Which share of Rb replaced by Na gives RbLiO (Pnma) a volume per atom of 10.06 Å³, within 0.30 Å³? To find out, we calculate the volume per atom with PBEsol in ABINIT 10.8.3 at several settings. The choice is restricted to 0, 25, 50, 75 and 100 %, since these are the only settings at which a run can be made.

We begin at 50 % and obtain 15.70 Å³.

Too high, then. One point says nothing about direction, so we add a run at 100 % and obtain 9.90 Å³.

That is close enough to the target of 10.06 Å³, so we stop.

For exactly 10.06 Å³, interpolation between the runs suggests a setting of about 98.6 %.